The biaxial strain in the (0001) plane is to be found at which YScGaN3 (P3m1) has a static permittivity of 45.3, within 0.2. Calculations are done with PBEsol in VASP 6.6.1. No settings other than -3.6, -2.4, -1.2 and 0 % are available for runs.

The search begins at −3.6 %, which gives 44.8.

The result from the first run, made at one end of the settings, is too low. The search is thus confined to one side, and −1.2 % follows. The value obtained is 47.1.

The results at −3.6 % and −1.2 % bracket the target. At −2.4 %, in between, 45.3 is obtained.

This is close enough to the target. The search was completed in three runs.

A summary of every run is given below, in the order of execution.

<table>
<tr><th>strain (%)</th><th>static relative permittivity</th></tr>
<tr><td>−3.6</td><td>44.8</td></tr>
<tr><td>−1.2</td><td>47.1</td></tr>
<tr><td>−2.4</td><td>45.3</td></tr>
</table>